**Finding the share of O replaced by S that gives MgO (rock salt) the wanted mean nearest-neighbour distance**

The question addressed here is at which share of O replaced by S the mean nearest-neighbour distance of MgO (rock salt) reaches 2.407 Å, within 0.020 Å, and calculations with VASP at the PBE level are used to answer it. Calculations are available only at 0, 25, 50 and 100 %, so the answer has to be drawn from these settings.

Starting at 0 %, one obtains 2.123 Å. A value that is too low at the very end of the range leaves only the settings on one side to be tried, and the search accordingly moved to 25 %, where the result was 2.287 Å. A linear estimate based on the two latest runs gives roughly 43 %, and the calculation at the closest available setting, 50 %, returns 2.397 Å. This value is within the tolerance of the target, so no further runs were needed, and the search was complete after three runs.